Among 9 crystals that contain scandium, I wanted to find one with an effective hole mass of 0.74 mₑ, allowing 0.03 mₑ. Rather than calculating all of them, I computed the effective hole mass with rev-vdW-DF2 in CP2K for one candidate after another. The atomic positions and cell shapes are those obtained by an earlier relaxation with PBE.

The following table summarises the band gap of each candidate, taken from calculations carried out earlier.

```
candidate,band gap (eV)
Sc2Si2O7 (C2/m),4.28
ScAl2InN4 (R-3m),1.47
ScBN2 (P3m1),2.03
ScBN2 (Pna2_1),1.78
YSc3Al4N8 (R-3m),0.71
Sc4InN5 (Immm),0.59
Sc3Al4InN8 (R-3m),1.41
Sc3AlGa2B2N8 (C2),2.40
Y4Sc2AlInN8 (P1),0.96
```

For crystals that contain scandium, previous results indicate that the effective hole mass is mostly larger when the band gap is larger. This tells me which candidate to take next.

The search starts with Sc2Si2O7. Its effective hole mass is 3.26 mₑ.

Since the value exceeds the target, the next candidate should have a smaller band gap. I chose Y4Sc2AlInN8 (0.96 eV) and obtained 0.75 mₑ.

That matches the target of 0.74 mₑ, and the search among the crystals is complete.